### Screening of crystals that contain magnesium by band gap

The task is to find a crystal with a band gap of 3.3 eV, within 0.1 eV, among 9 crystals that contain magnesium. Calculations run one by one with r2SCAN+D4 in the unnamed code. Known mean nearest-neighbour distances from earlier calculations, listed by candidate:

| candidate | structure | mean nearest-neighbour distance (Å) |
|---|---|---|
| Mg6Se5S | P-62m | 2.6726 |
| MgZnCd2S4 | Pm | 2.4108 |
| MgCd5Te4Se2 | P3m1 | 2.7364 |
| Mg3SeS2 | Cmcm | 2.5986 |
| MgSbSe3 | R-3 | 2.5473 |
| MgIn2O4 | spinel | 2.0679 |
| Mg2TeSe | P4/mmm | 2.8473 |
| CaMgO4 | P2_1/c | 1.7152 |
| MgZn4O5 | C2/m | 2.1099 |

Among crystals that contain magnesium, a larger mean nearest-neighbour distance mostly goes with a smaller band gap. This is known from earlier results. The search uses it to pick candidates. Starting candidate: Mg3SeS2, with 3.7 eV. Too high. So the next pick has a larger mean nearest-neighbour distance. MgCd5Te4Se2, with 2.7364 Å, gives 0.9 eV. The two latest results on a straight line point to a mean nearest-neighbour distance near 2.6183 Å. Of the remaining crystals, Mg6Se5S is closest, with 2.6726 Å. It gives 3.3 eV. This crystal fits. The search is complete after three runs.